We sought the biaxial strain in the (0001) plane at which the density of BeO (wurtzite) reaches 2.92 g/cm³ within 0.01 g/cm³, using r2SCAN calculations in GPAW. Calculations are available only at the following settings: -1, -0.5, 0, +0.5 and +1 %.

An initial calculation at −1 % yields 3.02 g/cm³.
Because stretching a crystal usually lowers its density, a value that is too high indicates on which side the target lies. The next run was therefore made at −0.5 % and yielded 3.00 g/cm³.
A straight line through the last two runs reaches the target at about +1.50 %. The nearest available setting, +1 %, gives 2.92 g/cm³.
The target is thus met at +1 %, where the calculation gives 2.92 g/cm³.